# SiGeO4 (I4_1md): strain along [001] under uniaxial stress required for a target volume per atom

Calculations with r2SCAN in the unnamed code serve to find the strain along [001] under uniaxial stress at which the volume per atom of SiGeO4 (I4_1md) equals 8.599 Å³ within 0.006 Å³. Calculations are available only at -2, -1, 0, +1 and +2 %.

Starting at 0 %, the result is 8.542 Å³. Since stretching a crystal usually gives it more volume and the present value is too low, +1 % is the natural next setting. It yields 8.572 Å³.

A linear estimate from the last two runs puts the target near +1.9 %. The closest setting available is +2 %, which gives 8.601 Å³. This is close enough to the target, and three runs suffice.